Target: a transverse strain of 0.3 % for AlH3 (R-3c), tolerance 0.1 %. Variable: strain along [0001] under uniaxial stress. Calculations: r2SCAN in GPAW. The set of permitted settings is -2, -1, +1 and +2 %. Runs outside this set are not possible.

Starting at +1 %, the calculation gives -0.3 %.

The current value is too low. Since a crystal that is stretched in one direction usually shrinks across it, the next run uses -2 %. It gives 0.6 %.

A straight line through the last two runs reaches the target at about -1.0 %. The nearest available setting is -1 %, which gives 0.3 %.

This is within tolerance of the target, and the search ends.